For GeSnTeSe (Pmm2), the biaxial strain in the (001) plane is sought at which the density equals 5.929 g/cm³ to within 0.008 g/cm³. The runs were made in GPAW with PBEsol. Runs are possible at -0.75, 0, +0.75 and +1.5 % and at no other settings.

A first run was made at 0 %, giving 6.043 g/cm³.

Because stretching a crystal usually lowers its density, a value that is too high indicates on which side the next setting should lie. The run is therefore made with +0.75 %. It gives 5.987 g/cm³.

The linear estimate based on the last two runs is about +1.53 %. Since +1.5 % is the nearest available setting, it was chosen, giving 5.932 g/cm³.

This meets the target of 5.929 g/cm³: at +1.5 %, 5.932 g/cm³ was obtained, after three runs in all.